Target: an elastic constant C12 of 127 GPa, within 4 GPa. Candidates: 11 crystals that contain nitrogen. I calculate them one by one with PBEsol, in the unnamed code. From previous calculations, the candidates have the following volumes per atom:

| candidate | volume per atom (Å³) |
|---|---|
| ZrTiMo2N4 (P3m1) | 10.2 |
| CrMo3C2N2 (P-6m2) | 9.5 |
| ScAlN2 (P3m1) | 12.2 |
| WMoN2 (R3) | 9.9 |
| HfNbCN (I4_1md) | 11.3 |
| Ta3W2N5 (P-6m2) | 10.4 |
| Nb3Mo3C2N4 (P-3m1) | 10.5 |
| TaVCN (P3m1) | 9.9 |
| HfTa2CN2 (P3m1) | 11.0 |
| Y4InN5 (R-3m) | 13.9 |
| ZrTi2VN4 (P4/mmm) | 9.9 |

I rely on a trend seen in earlier results for crystals that contain nitrogen: a larger volume per atom usually means a lower elastic constant C12. First candidate: Nb3Mo3C2N4. Result: 188 GPa. Too high. Moving to a larger volume per atom, the next choice is ScAlN2 (12.2 Å³), which yields 120 GPa. That is below the target. Next is HfNbCN, with a smaller volume per atom of 11.3 Å³. Result: 127 GPa. This crystal meets the target. Done after three runs.